Finding the biaxial strain in the (001) plane that gives Mg2ZnO3 (I4/mmm) a target maximum zone-centre phonon frequency without LO shift

This search asks at which biaxial strain in the (001) plane the maximum zone-centre phonon frequency without LO shift of Mg2ZnO3 (I4/mmm) reaches 551.37 cm⁻¹, within 0.60 cm⁻¹. PBEsol calculations in VASP 6.6.1 answer it. A run is possible at -1.6, -0.8, 0, +0.8 and +1.6 %, and at no setting in between or beyond.

Starting at 0 %, the calculation gives 557.64 cm⁻¹. The result exceeds the target. To learn which way to move, we add a run at -0.8 % and get 554.83 cm⁻¹. From a linear estimate through the last two points, the target lies near -1.79 %. We take -1.6 %, the nearest setting, and get 551.77 cm⁻¹. This value falls within the tolerance of the target, so the search ends here after three runs.